### Finding the biaxial strain in the (0001) plane that gives TiPt6Si2 (P-6) a chosen density

The task here is to find the biaxial strain in the (0001) plane that brings the density of TiPt6Si2 (P-6) to 16.121 g/cm³, with a tolerance of 0.007 g/cm³. The answer comes from calculations with PBEsol using VASP. Calculations are available only at the following settings: -3, -2, -1 and 0 %.

A first run at 0 % yields 15.972 g/cm³. The value so far is too low. Since stretching a crystal usually lowers its density, the next setting should lie on the side this indicates, so we try -2 %. It gives 16.067 g/cm³.

A straight line through the last two runs reaches the target at about -3.1 %. The nearest available setting is -3 %, which gives 16.118 g/cm³. That is close enough to 16.121 g/cm³, and the search stops after three runs.